The task is to find, among 12 crystals that contain antimony, a crystal whose maximum zone-centre phonon frequency without LO shift is 538 cm⁻¹ within 10 cm⁻¹. Each candidate is calculated in turn with PET-OMAD-S, using UPET. For every candidate the mean atomic mass is known beforehand, as listed here.

```
candidate,structure,mean atomic mass (u)
GaIn4Sb3As2,R3m,104
Al3In3Sb5P,Pm,89
GaIn3Sb3As,Amm2,107
AlIn2SbP2,Imm2,73
In4Sb3P,Pmm2,107
Zn2PbSbP,P4mm,98
TaSb2,C2/m,141
AlSb2As3,P3m1,83
Ga2In3SbN6,P3m1,57
AlGaInSb3,P3m1,96
GaBSb2,R3m,81
Pt6SbP,I4mm,165
```

In earlier results for crystals that contain antimony, those with a higher mean atomic mass have mostly had a lower maximum zone-centre phonon frequency without LO shift, so we choose candidates with this in mind.

We begin with Ga2In3SbN6, and its maximum zone-centre phonon frequency without LO shift is found to be 645 cm⁻¹.

Too high, so a higher mean atomic mass is wanted. We take GaBSb2 (81 u), which yields 544 cm⁻¹.

This is the crystal we were looking for, so the search ends here.